Which of the crystals of space group P4/mmm has the Debye temperature we need

To find which of 10 crystals of space group P4/mmm has a Debye temperature within 10 K of 554 K, I calculated the candidates in turn with PET-OMat-S, using UPET 0.3.1. The mean atomic mass is already known for every candidate, and I list it below.

| candidate | mean atomic mass (u) |
|---|---|
| BeFeCo2 | 46 |
| Na2BrCl | 40 |
| TiTaW2 | 149 |
| ScInN2 | 47 |
| Al3Ni2Ru | 50 |
| Sc2AlRu | 54 |
| TaCu2Ru | 102 |
| Ti2TaAl12Mo | 44 |
| CsSnI2Br | 117 |
| CoNi6Pt | 76 |

The choice was guided by earlier results on crystals of space group P4/mmm: those with a higher mean atomic mass mostly have a lower Debye temperature.

1. For CoNi6Pt, my first calculation, I got 424 K.
2. Too low. Next I took BeFeCo2, whose mean atomic mass is lower (46 u), and got 551 K.

So this one fits, and I did not need to look further.